Identification of a crystal with a specified surface energy among films that contain copper

The aim is to identify which of 16 films that contain copper has a surface energy of 2.361 J/m² within 0.040 J/m². Candidates are calculated one after another with EAM in LAMMPS 22 Jul 2025.

For each candidate, the mean nearest-neighbour distance obtained in earlier calculations is shown below.

```json
[
  {"candidate": "TaCu(10-10)", "crystal structure": "R-3m", "film": "4.0 Å", "mean nearest-neighbour distance (Å)": 2.59},
  {"candidate": "Cu2Au(11-20)", "crystal structure": "CdI2 type", "film": "6.8 Å", "mean nearest-neighbour distance (Å)": 2.52},
  {"candidate": "Al2Cu3(001)", "crystal structure": "C2/m", "film": "12.9 Å", "mean nearest-neighbour distance (Å)": 2.51},
  {"candidate": "CuAg(11-20)", "crystal structure": "P3m1", "film": "4.1 Å", "mean nearest-neighbour distance (Å)": 2.56},
  {"candidate": "CoCu3(110)", "crystal structure": "Fm-3m", "film": "4.1 Å", "mean nearest-neighbour distance (Å)": 2.45},
  {"candidate": "TiAlCu(11-20)", "crystal structure": "P3m1", "film": "5.6 Å", "mean nearest-neighbour distance (Å)": 2.63},
  {"candidate": "NiCu4(10-11)", "crystal structure": "R-3m", "film": "8.6 Å", "mean nearest-neighbour distance (Å)": 2.48},
  {"candidate": "CoNi2Cu(110)", "crystal structure": "P4mm", "film": "3.5 Å", "mean nearest-neighbour distance (Å)": 2.49},
  {"candidate": "CoCuAg(010)", "crystal structure": "P2_1/m", "film": "6.7 Å", "mean nearest-neighbour distance (Å)": 2.51},
  {"candidate": "CoCu5Pt(010)", "crystal structure": "Cm", "film": "3.9 Å", "mean nearest-neighbour distance (Å)": 2.49},
  {"candidate": "CuAu3(111)", "crystal structure": "Cu3Au type", "film": "6.9 Å", "mean nearest-neighbour distance (Å)": 2.70},
  {"candidate": "Cu5Au(001)", "crystal structure": "P2/m", "film": "12.8 Å", "mean nearest-neighbour distance (Å)": 2.55},
  {"candidate": "FeCu(11-20)", "crystal structure": "R-3m", "film": "4.9 Å", "mean nearest-neighbour distance (Å)": 2.49},
  {"candidate": "Al2Cu2Pt(001)", "crystal structure": "C2/m", "film": "4.5 Å", "mean nearest-neighbour distance (Å)": 2.58},
  {"candidate": "NiCu5(010)", "crystal structure": "Cmmm", "film": "21.2 Å", "mean nearest-neighbour distance (Å)": 2.53},
  {"candidate": "Al2CuAg(11-20)", "crystal structure": "R3m", "film": "5.8 Å", "mean nearest-neighbour distance (Å)": 2.63}
]
```

For films that contain copper, it is known from earlier results that a larger mean nearest-neighbour distance is mostly accompanied by a lower surface energy. This trend is used to select the next candidate.

The calculation of CoCuAg(010) is carried out first and gives 1.414 J/m². This result is below the target, so a crystal with a smaller mean nearest-neighbour distance is taken next: NiCu4(10-11), whose mean nearest-neighbour distance is 2.48 Å. It gives 2.349 J/m². With this result inside the tolerance, the crystal is identified as the one sought, after two runs.